Among 11 crystals of three elements, one with a formation energy of -1.77 eV/atom within 0.08 eV/atom is sought. The calculations use r2SCAN in GPAW 26.7.0, one candidate at a time. Each candidate comes with a known mean atomic mass, listed here.

\begin{tabular}{lrr}
\hline
candidate & structure & mean atomic mass (u) \\
\hline
CuWO4 & P-1 & 51.9 \\
Ti3Cu5Mo2 & P3m1 & 65.3 \\
YInCu2 & Heusler & 82.7 \\
Ca5Ga2As6 & Pbam & 60.7 \\
Pt4SiPb3 & Pm & 178.8 \\
CaCO3 & Pnma & 20.0 \\
NaCuAs & P6\_3/mmc & 53.8 \\
Pt2SeS & P4/mmm & 125.3 \\
InFe6Si & R-3m & 59.7 \\
CdBi2O6 & Pmn2\_1 & 69.6 \\
Zr2Ti3N5 & C2/m & 39.6 \\
\hline
\end{tabular}

Among crystals of three elements, a higher mean atomic mass has mostly gone with a higher formation energy in earlier results, and the choice here follows this.

1. Starting with Pt4SiPb3, the calculation gives -0.33 eV/atom.
2. Since the result is above the target, YInCu2 is chosen next for its lower mean atomic mass of 82.7 u. Its result is -0.39 eV/atom.
3. Since the result is too high, CaCO3 is chosen next for its lower mean atomic mass of 20.0 u, and it gives -2.43 eV/atom.
4. From the last two results, a straight line points to a mean atomic mass of about 40.3 u. Closest to that is Zr2Ti3N5, with 39.6 u, which gives -1.89 eV/atom.
5. Next, CuWO4 is chosen, since its mean atomic mass of 51.9 u lies nearest to the 44.0 u given by a straight line through the last two results. It gives -1.79 eV/atom.

With this result the crystal that was looked for has been found.